We search 11 films with (110) faces for an ionisation energy of 6.90 eV within 0.08 eV, running r2SCAN in VASP on one candidate after another. The crystal structures come from an earlier relaxation with PBEsol.

The table below lists the band gap of each candidate from earlier calculations.

| candidate | crystal structure | film | band gap (eV) |
|---|---|---|---|
| Si(110) | C2/m | 10.2 Å, H-capped | 1.64 |
| NaC(110) | I4_1/acd | 11.8 Å | 3.50 |
| GeS2(110) | I-42d | 13.8 Å | 2.33 |
| AlAgS2(110) | I-42d | 9.9 Å | 2.46 |
| AlN(110) | zinc blende | 6.2 Å | 2.97 |
| Zr3W2O10(110) | – | 7 Å, W at the surface | 0.79 |
| SiC(110) | zinc blende | 9.3 Å, H-capped | 2.41 |
| Al5Ga2N7(110) | – | 11 Å, Ga at the surface | 2.88 |
| AgGaS2(110) | I-42d | 12.0 Å | 2.05 |
| AgAsPI(110) | Pmm2 | 5.5 Å | 0.55 |
| Lu2Si2O7(110) | C2/m | 10.6 Å | 4.71 |

Earlier results show a trend within films with (110) faces. A larger band gap mostly comes with a higher ionisation energy, which points to the next candidate.

The first candidate is Si(110), with an ionisation energy of 5.02 eV.

That is too low, so the next candidate has a larger band gap: Lu2Si2O7(110), at 4.71 eV. It gives 6.93 eV.

This crystal fits the target of 6.90 eV, and the search stops here.